Target mean nearest-neighbour distance among crystals of space group P2/m

Among 16 crystals of space group P2/m, one with a mean nearest-neighbour distance of 2.146 Å (tolerance 0.040 Å) is sought. Each candidate is calculated in turn with PBE in VASP 6.6.1.

Each candidate's mean atomic mass is known beforehand and given below.

| candidate | mean atomic mass (u) |
|---|---|
| ZnGaHgAs2 | 97.1 |
| Hg4Te2SeS | 146.1 |
| AlAg5 | 94.4 |
| ZrCrAgSe4 | 81.0 |
| Ir2RuWO8 | 66.4 |
| Ir3WO8 | 74.0 |
| TaW2Mo | 161.1 |
| Ti3TaO8 | 37.7 |
| ZnCd5O6 | 60.3 |
| ZrTiN2 | 41.8 |
| Pb2TeSe | 155.2 |
| Li6LaYAs4 | 47.4 |
| HfW2N3 | 98.0 |
| HfTiCr2N4 | 48.3 |
| TiIrMo2O8 | 46.7 |
| Hf2TiWN4 | 80.6 |

Among crystals of space group P2/m, a higher mean atomic mass has mostly gone with a larger mean nearest-neighbour distance in earlier results, and the choice follows this.

The first candidate is TiIrMo2O8, with a mean nearest-neighbour distance of 1.986 Å.

The result is too low. ZnCd5O6, with the higher mean atomic mass of 60.3 u, follows and gives 2.311 Å.

The last two results, joined by a straight line, point to a mean atomic mass near 53.4 u. HfTiCr2N4, at 48.3 u, comes nearest and gives 2.112 Å.

So this crystal is the one sought.